For Sc5Al2P7 (C2/m), the biaxial strain in the (010) plane is changed until the density comes to 3.344 g/cm³, within 0.010 g/cm³. Method: vdW-DF-cx. Program: SIESTA. Runs are available only at -2, -1, 0, +1 and +2 %.

Starting at 0 % gives 3.283 g/cm³.

The value so far is too low. Since stretching a crystal usually lowers its density, the next setting is -1 %. It gives 3.338 g/cm³.

This meets the target of 3.344 g/cm³. No further runs.